## A screen of crystals of two elements by density

We looked among 14 crystals of two elements for one whose density came to 12.2 g/cm³, within 0.3 g/cm³, calculating one candidate after another with PBE in VASP. The known mean atomic mass of the candidates is shown in the following table.

| candidate | structure | mean atomic mass (u) |
|---|---|---|
| NaW | Cmmm | 103.42 |
| Pr2B | P6_3/mmc | 97.54 |
| HgS6 | Pm-3m | 56.14 |
| Ru2Sb | antifluorite | 107.97 |
| Zn2O | P3m1 | 48.92 |
| GaSb | NiAs type | 95.74 |
| CrO2 | fluorite | 28.00 |
| Ti3Al | R-3m | 42.65 |
| SiO2 | Pn-3m | 20.03 |
| PbF | R-3m | 113.10 |
| Ta4H3 | I4/mmm | 103.83 |
| Hf4Si | I4/m | 148.41 |
| Zn6O | P-3m1 | 58.33 |
| LiPb2 | P6/mmm | 140.45 |

Previous calculations on crystals of two elements had shown a tendency for the density to be higher when the mean atomic mass was higher. That tendency guided which candidate came next.

First came Pr2B, and its density turned out to be 6.9 g/cm³. Since the value was below the target, LiPb2 was tried next, with a higher mean atomic mass of 140.45 u. The result was 7.8 g/cm³. With the result too low, the next pick was Hf4Si, whose mean atomic mass was higher at 148.41 u. It gave 12.2 g/cm³. This was the crystal in question, since its value lay within the tolerance of the target.